## Finding the pressure that gives TaCrAlC (P-3m1) a desired lattice parameter c

To find out which pressure gives TaCrAlC (P-3m1) a lattice parameter c of 12.964 Å, within 0.020 Å, we carry out a series of PBEsol calculations in GPAW. Calculations are available only at the following settings: 0, 5, 10, 15 and 20 GPa.

Starting at 0 GPa, the result is 13.166 Å. With the result too high, we can rely on a simple physical fact: pressure usually shortens the lattice parameters. The setting that this suggests next is 5 GPa, and it gives 13.060 Å. From a linear estimate based on the last two runs, the target should be reached near 9.5 GPa. The closest setting we can use is 10 GPa, and it yields 12.965 Å. This is within the tolerance, so the search ends here after three runs.